We want to find, among 12 crystals that contain indium, a crystal with a maximum zone-centre phonon frequency without LO shift of 234.66 cm⁻¹, allowing 20.00 cm⁻¹ either way. The maximum zone-centre phonon frequency without LO shift is calculated one candidate after another with PET-OMAD-S in UPET. From earlier calculations we have the volume per atom for each candidate. These values are shown below.

```
candidate           volume per atom (Å³)
GaIn2SbAs4 (I-4)                    28.2
GaInS3 (Cc)                         23.8
AlGa2In2As5 (Imm2)                  24.9
Al2In3Sb3N2 (Imm2)                  22.7
AlIn4P5 (R3m)                       24.4
GaInBiAs (R3m)                      29.9
Y2Sc2InN5 (I4/mmm)                  12.8
In3AgAu2 (R3m)                      22.4
ScAl2In3N6 (Cm)                     13.5
InCu3O2 (R-3m)                      15.3
InTe (I4/mcm)                       30.6
AlGaIn4P6 (Cm)                      23.6
```

Earlier results for crystals that contain indium show that volume per atom and maximum zone-centre phonon frequency without LO shift mostly move in opposite directions, so that a larger volume per atom tends to go with a smaller value of maximum zone-centre phonon frequency without LO shift. We use this to guide the choice among the candidates.

We start with InCu3O2, for which the calculation gives 598.36 cm⁻¹. We are above the target and therefore move to a larger volume per atom. For GaIn2SbAs4, at 28.2 Å³, we find 226.76 cm⁻¹. This is the crystal we were looking for, and it took two runs to find it.